## Value of strain along [010] under uniaxial stress giving a required minimum direct gap for MgSnO2 (Imma)

Which strain along [010] under uniaxial stress gives MgSnO2 (Imma) a minimum direct gap of 2.17 eV, within 0.02 eV? This is determined with r2SCAN+D3(BJ) in VASP. The settings open to calculation are -3.6, -2.4, -1.2 and 0 %, and no others.

First run at -2.4 %: 1.98 eV. Too low. With one run the direction is unknown, so a second run is made at 0 %: 2.17 eV. That is close enough to the target, so the search stops here.